The aim is the biaxial strain in the (001) plane that brings the volume per atom of InP (zinc blende) to 24.836 Å³, within 0.040 Å³. Calculations with Vashishta in LAMMPS answer this. Calculations are available only at -2, -1, 0, +1 and +2 %.

We start at +1 %, which gives 25.480 Å³. As stretching a crystal usually gives it more volume and the result so far is too high, the search moves to −1 %, giving 25.037 Å³. From a straight line through the last two results, the target lies at about −1.9 %. We run at −2 %, the nearest setting available, and obtain 24.809 Å³. This is within tolerance of the target, and the search ends.

The runs described above are summarized in the following table, in order of execution.

```
strain (%)  volume per atom (Å³)
1                         25.480
−1                        25.037
−2                        24.809
```